Protocol: selecting one of the films with (11-20) faces by its surface energy

The question is which of 10 films with (11-20) faces has a surface energy of 0.46 J/m², within 0.09 J/m². I calculate the surface energy for one candidate at a time with PBEsol in VASP 6.6.1.

The table below lists the mean nearest-neighbour distance of each candidate, taken from earlier calculations.

```
candidate       crystal structure   film  mean nearest-neighbour distance (Å)
Ag2O(11-20)             CdI2 type  6.2 Å                                 2.21
NiSi2(11-20)                P-3m1  7.1 Å                                 2.27
CdSnSb2(11-20)               P3m1  9.2 Å                                 2.77
KMgAs(11-20)               P6_3mc  4.5 Å                                 2.70
MgZn3O4(11-20)               P3m1  4.9 Å                                 1.90
La2BiSb(11-20)               R-3m  6.9 Å                                 3.20
Ag(11-20)                     hcp  4.3 Å                                 2.77
Li(11-20)                    R-3m  6.1 Å                                 2.96
MoP(11-20)                WC type  4.8 Å                                 2.40
TaNbCN(11-20)                P3m1  7.4 Å                                 2.13
```

Earlier results for films with (11-20) faces show that those with a larger mean nearest-neighbour distance mostly have a lower surface energy. I use this to guide the choice of the next candidate.

For the first candidate, NiSi2(11-20), the result is 1.30 J/m². The value is above the target. I move to KMgAs(11-20), whose mean nearest-neighbour distance is larger (2.70 Å), and obtain 0.42 J/m². With this crystal the target is met, and I end the search after two runs.